## Finding the thickness of a hydrogen-capped film with (001) faces at which Si (diamond) reaches a target ionisation energy

Which thickness of a hydrogen-capped film with (001) faces gives Si (diamond) an ionisation energy of 5.19 eV, within 0.03 eV? Runs with HSE06@PBE in GPAW are carried out until this is settled. The geometries entering these calculations come from an earlier relaxation with PBEsol. Each run must use one of the following settings: 5.4, 10.9, 16.3 and 21.7 Å.

We begin at 21.7 Å and obtain 5.11 eV. An extreme setting was tried first. Its result falls short of the target, which leaves settings on one side only. Next: 10.9 Å, with 5.36 eV. Since the results at 10.9 Å and 21.7 Å enclose the target, 16.3 Å is chosen next. The value there is 5.20 eV. Since this is within the tolerance, the search is complete.